## Finding the biaxial strain in the (001) plane that sets the minimum optical phonon frequency of SiCN2 (Pmn2_1)

At what biaxial strain in the (001) plane does the minimum optical phonon frequency of SiCN2 (Pmn2_1) reach 112 cm⁻¹, to within 3 cm⁻¹? We answer this with calculations using r2SCAN in the unnamed plane-wave code. We are restricted to the settings 0, +1, +2 and +3 %, since runs are possible at these and at no others.

The opening run is made at 0 %, and it returns 162 cm⁻¹.

The opening run, at an extreme setting, gave too high a value. That leaves settings on a single side. Next is +2 %, with a result of 113 cm⁻¹. This lies within the tolerance, so we are finished after two runs.